We search 11 crystals that contain copper for a maximum zone-centre phonon frequency without LO shift of 257.1 cm⁻¹, within 10.0 cm⁻¹, calculating one candidate at a time with SevenNet-0 in SevenNet. We already know the mean atomic mass of every candidate, so we list it here:

```
candidate   structure  mean atomic mass (u)
InCuAgRh         Pmmm                  97.3
Cu3Ag3Sn2          Pm                  94.0
Cu7Ag           P-6m2                  69.1
Ni2Cu2N        P4/mmm                  51.7
Cu5Pb2O6        P-31m                  63.7
CoCu          WC type                  61.2
InCu2Sb         P-6m2                  90.9
TiCu2Pt         F-43m                  92.5
InCuAuPd         P3m1                 120.4
Mg2CuAgAs2      P-4m2                  61.6
AlNiCuAg        F-43m                  64.3
```

If we look at earlier results for crystals that contain copper, a higher mean atomic mass mostly comes with a lower maximum zone-centre phonon frequency without LO shift. We choose the next candidate with that in mind. Our first calculation, for InCuAuPd, gives a maximum zone-centre phonon frequency without LO shift of 187.4 cm⁻¹. The result is below the target, so we go for a lower mean atomic mass. With InCuAgRh, at 97.3 u, we get 187.1 cm⁻¹. Here InCuAgRh pulls us away from the target, contrary to what mean atomic mass suggests. So mean atomic mass is not all that matters, and we continue. Since we're below the target, we try InCu2Sb, with its lower mean atomic mass of 90.9 u. It gives 206.1 cm⁻¹. Fitting a straight line to the last two results, we land at a mean atomic mass of roughly 73.7 u. Among those left, Cu7Ag is closest with 69.1 u, and it gives 253.2 cm⁻¹. That matches what we want, so this crystal is our answer.